Locating the biaxial strain in the (001) plane that gives GaN (zinc blende) a chosen minimum direct gap

This brief seeks the biaxial strain in the (001) plane that brings the minimum direct gap of GaN (zinc blende) to 2.043 eV within 0.020 eV, using r2SCAN in the unnamed plane-wave code. Runs can be performed only at 0, +1, +2 and +3 %.

The search starts at 0 %, which gives 2.169 eV.

An extreme setting was tried first and gave too high a value. The remaining options all lie on one side, so +1 % comes next: 2.045 eV. That meets the target of 2.043 eV within the tolerance, and the search stops after two runs.